**The mean nearest-neighbour distance of BaTe (rock salt) as a function of the share of Ba replaced by Sr**

Our aim is a mean nearest-neighbour distance of 3.4487 Å for BaTe (rock salt), within 0.0070 Å, by choosing the share of Ba replaced by Sr. We find the right setting through PET-OMAD-S calculations done with UPET 0.3.1. Keep in mind that runs are possible at 0, 25, 50, 75 and 100 % and at no other settings.

Our starting point is 50 %. There the result is 3.3971 Å. This is too low, and a single run does not tell us which way to go, so we make a second run at 75 %. It gives 3.3508 Å. Fitting a straight line to the last two points, we expect the target at roughly 22 %. The closest available choice, 25 %, yields 3.4355 Å. The last step went the right way but not far enough, so we go further, to 0 %. This gives 3.4723 Å. No available setting meets the target of 3.4487 Å. It lies between the results for the neighbouring settings 0 % and 25 %, yet both miss it by more than the tolerance. The best we can offer is 25 %, which gives 3.4355 Å, and a linear interpolation puts the target at roughly 16 %.

Let us collect the runs from this section in one table, keeping the order in which they were done.

| share replaced (%) | mean nearest-neighbour distance (Å) |
|---|---|
| 50 | 3.3971 |
| 75 | 3.3508 |
| 25 | 3.4355 |
| 0 | 3.4723 |